# Screening crystals of space group I-42d for a given static permittivity

Using r2SCAN in the unnamed code, we calculate the static permittivity of 11 crystals of space group I-42d one by one until a value of 7.0, within 0.2, is found.

The minimum direct gap of each candidate is known from earlier calculations and is listed below.

| candidate | minimum direct gap (eV) |
|---|---|
| ScCuS2 | 1.51 |
| AgPN2 | 3.10 |
| Hf2GeN4 | 2.11 |
| MgSiP2 | 1.62 |
| CuBS2 | 1.95 |
| LiAlTe2 | 2.78 |
| LiGaSe2 | 2.70 |
| Mg2SeS | 3.63 |
| Al2GeSe | 1.73 |
| NaAlS2 | 4.36 |
| Zn2SeS | 2.24 |

The choice of candidates follows a trend from earlier results for crystals of space group I-42d: a larger minimum direct gap mostly comes with a lower static permittivity.

1. As the first candidate, ScCuS2 has a static permittivity of 10.3.
2. Being above the target, the result calls for a larger minimum direct gap. The next candidate, Hf2GeN4 at 2.11 eV, gives 27.4.
3. Against the rule of thumb, Hf2GeN4 leads away from the target, indicating that the minimum direct gap alone does not decide the result. We continue the search. Since the result exceeds the target, the next candidate has a larger minimum direct gap. This is NaAlS2 (4.36 eV), which gives 7.1.

With a result matching 7.0, this crystal is the one sought, identified after three runs.